The question was which of 15 crystals that contain aluminium would give a band gap of 5.233 eV, with a tolerance of 0.090 eV. Candidates were calculated one after the other with SCAN in VASP. Before these calculations, the structures were relaxed with PBE.

The known mean atomic mass of each candidate is given below.

| candidate | mean atomic mass (u) |
|---|---|
| Al3GaO6 (R32) | 24.7 |
| AlIn2SbP2 (I4mm) | 73.4 |
| AlCu (R-3m) | 45.3 |
| AlCuAg2 (P3m1) | 76.6 |
| Al3Ni (I4/mmm) | 34.9 |
| AlFe3Mo3Ge (Pm) | 69.4 |
| TiTaAl2Ru4 (P4/mmm) | 85.9 |
| AlCo2Cu2 (I4/mmm) | 54.4 |
| Al5Ga2AsN8 (P-42m) | 28.8 |
| Sc3Al3In2N8 (Cm) | 34.8 |
| Al4Sb2AsP (R3m) | 57.2 |
| AlGa2As3 (Cm) | 65.2 |
| Y2Sc3AlN6 (Cm) | 35.3 |
| AlGa3In4N8 (P-4) | 50.5 |
| Al3As2P (I-4m2) | 43.6 |

We used a trend seen in earlier results for crystals that contain aluminium: a higher mean atomic mass mostly went with a smaller band gap.

The calculation for the first candidate, AlFe3Mo3Ge, gave 0.000 eV. That was too low, so a crystal with a lower mean atomic mass came next: Al5Ga2AsN8, whose mean atomic mass was 28.8 u. It gave 0.332 eV. Since the value was too low, the next candidate had a lower mean atomic mass. This was Al3GaO6, with a mean atomic mass of 24.7 u, and it gave 5.245 eV. This crystal met the requirement, and no further candidates were checked.